Here the task is to pick, out of 11 films that contain gallium, one whose ionisation energy is 7.2 eV, within 0.1 eV. Each candidate is run separately with optB86b-vdW in VASP. The crystal structures had been relaxed with PBEsol before these calculations.

The table below lists the band gap of each candidate, as known from earlier calculations.

| candidate | crystal structure | film | band gap (eV) |
|---|---|---|---|
| GaInSb2(11-20) | R3m | 8.9 Å | 0.589 |
| GaAgBrN(11-20) | R3m | 10.0 Å | 0.705 |
| Ga2Se3(010) | Cc | 17.5 Å | 1.243 |
| VGaC2(11-20) | R3m | 9.8 Å | 0.560 |
| Ga2AsN(11-20) | P3m1 | 7.1 Å | 0.588 |
| Ga2O3(100) | C2/m | 6.0 Å | 2.283 |
| LiGaTe2(11-20) | R3m | 8.7 Å | 1.031 |
| AlGa2N3(11-20) | P3m1 | 9.5 Å | 1.862 |
| GaN(110) | zinc blende | 11.1 Å | 1.548 |
| Ga3InN4(010) | Cm | 8.2 Å | 1.121 |
| GaInAsN(11-20) | P3m1 | 7.5 Å | 0.554 |

For films that contain gallium, earlier results suggest that a larger band gap usually comes with a higher ionisation energy, so the choice follows that trend.

First up is GaAgBrN(11-20), which gives 6.4 eV. The value falls short, so the choice falls on Ga2Se3(010), which has a larger band gap of 1.243 eV. It gives 5.5 eV. Against expectation, Ga2Se3(010) lands further from the target, which shows that band gap isn't the only factor. Since the result is below the target, I picked Ga2O3(100), with a larger band gap of 2.283 eV, and got 7.2 eV. With that, the search is over, since this crystal meets the target within tolerance.